Using VASP with PBEsol, a series of runs is made to locate the biaxial strain in the (0001) plane at which the volume per atom of Zn2TeSe (R3m) matches 25.493 Å³ to within 0.030 Å³. The set of permitted settings is limited to 0, +0.5, +1 and +1.5 %, and any run must use one of these.

The first run, at +0.5 %, gives 25.324 Å³. The value so far is too low. Since stretching a crystal usually gives it more volume, the next setting lies on the side this indicates, and +1.5 % gives 25.671 Å³. The last two points, joined by a straight line, meet the target at around +0.99 %. Taking the nearest available setting, +1 %, the result is 25.497 Å³. This falls within tolerance, so the search is complete after three runs.